For W3MoO12 (I4mm), which pressure gives a lattice parameter c of 7.824 Å? Within 0.007 Å is close enough. Calculations with PBEsol in VASP 6.6.1 will tell. Only a fixed set of settings is allowed: 0, 2, 4 and 6 GPa.

The first run is at 0 GPa. It gives 7.877 Å. The result so far is too high. Physics gives a guide here: pressure usually shortens the lattice parameters. Following it, we choose 4 GPa and obtain 7.780 Å. On a straight line through the last two results, the target lies at about 2.2 GPa. At 2 GPa, the nearest available setting, we get 7.823 Å. That is close enough to 7.824 Å. The search stops after three runs.